Which of 10 crystals of 5 elements had a Debye temperature of 576 K, to within 10 K, was determined by calculating one candidate at a time with PET-OMat-S in UPET. Before the search, the mean nearest-neighbour distance of each candidate was known from earlier calculations. The values were these.

| candidate | mean nearest-neighbour distance (Å) |
|---|---|
| AlGaIn2Se3S3 (P1) | 2.48 |
| Zn3Al3As2PS3 (Cm) | 2.36 |
| ZnCuAgSnSe4 (P1) | 2.50 |
| FeCoNi8PdPt (Pm) | 2.46 |
| MnCu2SnSe2S2 (P-42_1m) | 2.39 |
| Li8V2SbAsO12 (C2) | 2.00 |
| Li2AlGaTeSe3 (P1) | 2.49 |
| Mg4HfSi2SnN8 (P1) | 1.88 |
| Al5Ga2InAs6P2 (Pm) | 2.45 |
| Li2AlGaTe2Se2 (P1) | 2.53 |

Earlier results for crystals of 5 elements had shown that those with a larger mean nearest-neighbour distance mostly had a lower Debye temperature. This guided the choice of candidates.

The first candidate was Al5Ga2InAs6P2, with a Debye temperature of 362 K. This was too low, so a crystal with a smaller mean nearest-neighbour distance came next: Mg4HfSi2SnN8, with 1.88 Å. It gave 579 K. This crystal met the tolerance, and the search stopped after two runs.